To find the strain along [110] under uniaxial stress that brings the density of Ba2ZnWO6 (Fm-3m) to 7.829 g/cm³ (within 0.007 g/cm³), a series of PBEsol calculations was run in VASP. Only the following settings can be checked: -2.4, -1.2, 0, +1.2 and +2.4 %.

Starting at 0 % yields 7.778 g/cm³.

Current result: too low. It is known that stretching a crystal usually lowers its density. That points to −2.4 %, which gives 7.849 g/cm³.

On a linear estimate the target lies at about −1.7 %. Running at the nearest available setting, −1.2 %, yields 7.815 g/cm³.

The search ends without a match. The target of 7.829 g/cm³ lies between the results for −2.4 % and −1.2 %, two neighbouring settings, but neither is within tolerance. The closest is −1.2 %, with 7.815 g/cm³. A straight line between the two results reaches the target at about −1.7 %.